Crystals that contain boron: search for a set effective electron mass

The aim was to find which of 11 crystals that contain boron had an effective electron mass of 0.462 mₑ, within 0.007 mₑ. The effective electron mass was calculated with PBEsol in SIESTA 5.4.2, one candidate at a time. Before these calculations, all structures had been relaxed using r2SCAN. The following table gives the minimum direct gap of the candidates, as found in earlier calculations.

```
candidate  structure  minimum direct gap (eV)
K2GaBO4        F-43m                     3.40
Al2BN3        P6_3mc                     4.74
Al3BN4            Cm                     3.51
Sc2In2BN5        R3m                     1.33
Sc3AlB2N6         Cm                     2.26
NaMgBO3         C2/c                     3.81
B5Sb3As2        Imm2                     0.83
K2InBO4        F-43m                     1.99
B3AsP2         I-4m2                     1.03
HgPb2B2O6       R-3m                     1.76
Ga3B2P5          R3m                     0.70
```

In earlier results for crystals that contain boron, those with a larger minimum direct gap had mostly shown a larger effective electron mass. The candidates were selected on this basis.

The first candidate was K2GaBO4, with an effective electron mass of 0.435 mₑ.

The result fell short of the target, and NaMgBO3, whose minimum direct gap was 3.81 eV, was chosen for its larger minimum direct gap. It gave 0.460 mₑ.

The result matched the target of 0.462 mₑ within the tolerance, so this crystal was the one sought.